# The share of In replaced by Ga at which InAs (zinc blende) reaches a target Poisson's ratio

This section searches for the share of In replaced by Ga that brings the Poisson's ratio of InAs (zinc blende) to 0.288, within 0.004. All runs use PET-MAD-S 1.6 in UPET 0.3.1. Only the settings 0, 25, 50, 75 and 100 % are open to us for calculations.

At 0 %, our first run yields 0.314. I start at one end of the range, and the result is too high. This leaves settings on one side only. With 25 %, the value becomes 0.285. This lies within the tolerance of the target, so the search ends after two runs.